Using the unnamed code at the PBE level, we search for the pressure that brings the density of TlBr (zinc blende) to 6.0 g/cm³ within 0.3 g/cm³. Runs are available at -1, 0, 3, 7, 15, 30, 50, 75 and 100 GPa and at no intermediate values.

Initially, at 0 GPa, the value is 4.5 g/cm³. The value so far is too low. Since pressure raises the density, the next run uses 7 GPa and gives 6.1 g/cm³. Since this matches the target of 6.0 g/cm³ within the tolerance, no further runs are needed. The interpolated setting for exactly 6.0 g/cm³ is about 6.56 GPa.